### Finding the biaxial strain in the (001) plane that gives Sr2RhS2O2 (Imm2) a chosen density of states near the Fermi level

For Sr2RhS2O2 (Imm2), the question is at which biaxial strain in the (001) plane the density of states near the Fermi level reaches 0.529 states/eV per atom, within 0.005 states/eV per atom. Calculations with PBE in SIESTA answer it one run at a time. Only the following settings can be computed: 0, +1, +2 and +3 %.

A first calculation at 0 % yields 0.514 states/eV per atom. The first run already used a setting at one end of the available range, and its result came out too low. That leaves only settings on one side to try, so the next run uses +2 %. It gives 0.569 states/eV per atom.

The last two points, joined by a straight line, suggest about +0.5 %. So the next run is at +1 %, the nearest setting, with a result of 0.540 states/eV per atom. The target of 0.529 states/eV per atom falls in the gap between two neighbouring settings, 0 % and +1 %. Both results stay outside the tolerance, so no setting qualifies. The best available is +1 %, giving 0.540 states/eV per atom, while a straight-line estimate between the two points to about +0.6 %.

For reference, all the runs mentioned so far are collected here in the order they were made.

```
strain (%)  DOS within 0.2 eV of the Fermi level (states/eV per atom)
0                                                               0.514
2                                                               0.569
1                                                               0.540
```